Which of 9 crystals of space group I-4m2 that contain sulfur has an entropy at 298 K of 31.9 J/(K·mol of atoms), within 0.4 J/(K·mol of atoms)? The entropy at 298 K is calculated with PBEsol in VASP 6.6.1, one candidate at a time.

Values of mean nearest-neighbour distance for the candidates, taken from earlier calculations:

```
candidate  mean nearest-neighbour distance (Å)
Be2CdS3                                 2.1834
Cd3Te2S                                 2.6847
ZnCd2Te2S                               2.5954
MgZn2Se2S                               2.4143
BeCd2Te2S                               2.5060
ZnCd2S3                                 2.4309
Zn2HgSe2S                               2.4332
Zn2CdSe2S                               2.4280
Zn2CdS3                                 2.3617
```

For crystals of space group I-4m2 that contain sulfur, earlier results link a larger mean nearest-neighbour distance mostly to a higher entropy at 298 K. The search uses this to choose candidates.

The first candidate is Be2CdS3, with an entropy at 298 K of 22.3 J/(K·mol of atoms). This is too low, so a crystal with a larger mean nearest-neighbour distance comes next: MgZn2Se2S, with 2.4143 Å. It gives 33.2 J/(K·mol of atoms). A straight line through the last two points calls for a mean nearest-neighbour distance of about 2.3868 Å. Zn2CdS3, whose mean nearest-neighbour distance is 2.3617 Å, comes nearest and gives 31.7 J/(K·mol of atoms). The result is within the tolerance, and this crystal is the one sought.